**Determination of the share of Mo replaced by Pb that yields a prescribed lattice parameter a in WMo (CsCl type)**

Calculations with PBEsol in the unnamed plane-wave code are used to find the share of Mo replaced by Pb for which WMo (CsCl type) attains a lattice parameter a of 3.1934 Å, to within 0.0030 Å. The settings considered here are restricted to 0, 6.25, 12.5 and 25 %.

Starting at 6.25 %, the calculation gives 3.1556 Å. As the value lies below the target and one run alone does not indicate the trend, 12.5 % is tried next, giving 3.1686 Å. A straight line through the last two runs reaches the target at about 24.4 %. The nearest available setting, 25 %, gives 3.1939 Å. With this value, the target of 3.1934 Å is met within the tolerance, so the search was ended after three runs.

In the table below, the runs are reproduced in the order in which they were made.

| share replaced (%) | a (Å) |
|---|---|
| 6.25 | 3.1556 |
| 12.5 | 3.1686 |
| 25 | 3.1939 |